### Screening crystals of space group P-6m2 that contain tungsten for a specified bulk modulus

We look among 12 crystals of space group P-6m2 that contain tungsten for one whose bulk modulus equals 276.9 GPa to within 4.0 GPa. Each candidate in turn receives an r2SCAN calculation in the unnamed code.

The starting point is the formation energy of each candidate, which earlier calculations supply as follows.

| candidate | formation energy (eV/atom) |
|---|---|
| TaCo6W | 0.0181 |
| NbW2C3 | -0.2387 |
| W2MoN3 | -0.2587 |
| NbW2CN2 | -0.6562 |
| NbCo6W | 0.0449 |
| W2SiGe | 0.0999 |
| HfNb2WN4 | -1.0859 |
| W2MoC3 | -0.2265 |
| VWN2 | -0.8336 |
| TaW2C3 | -0.2567 |
| WMo2C3 | -0.2213 |
| TiCo6W | -0.0066 |

The choice of the next candidate follows a trend seen in earlier results for crystals of space group P-6m2 that contain tungsten: a higher formation energy mostly comes with a lower bulk modulus.

The first candidate is VWN2, and its bulk modulus comes out as 369.2 GPa.

Too high a value calls for a higher formation energy. With -0.2213 eV/atom, WMo2C3 fits, and its calculation yields 376.6 GPa.

Against the rule of thumb, the result for WMo2C3 moves away from the target. The formation energy is thus only part of the picture, and we go on. Since the result exceeds the target, the next candidate has a higher formation energy. We take W2SiGe (0.0999 eV/atom) and find 220.7 GPa.

A linear estimate from the last two results places the target near a formation energy of -0.0159 eV/atom. We take TiCo6W, the closest of those left at -0.0066 eV/atom, and obtain 274.7 GPa.

This crystal matches the target 276.9 GPa and ends the search after four runs.